Target: a density of 3.25 g/cm³ for Rb4GeS4 (P-43m), within 0.01 g/cm³. Variable: biaxial strain in the (001) plane. Method: PBEsol in VASP. Runs are available only at -4.5, -3, -1.5 and 0 %.

Starting at 0 %, the calculation gives 3.19 g/cm³. Current result: too low. Because stretching a crystal usually lowers its density, the search moves to -3 %. Result: 3.33 g/cm³. The last two runs, joined by a straight line, put the target near -1.3 %. The run at -1.5 %, the closest setting available, gives 3.26 g/cm³. The target was 3.25 g/cm³. This result is within tolerance, and the search stops here.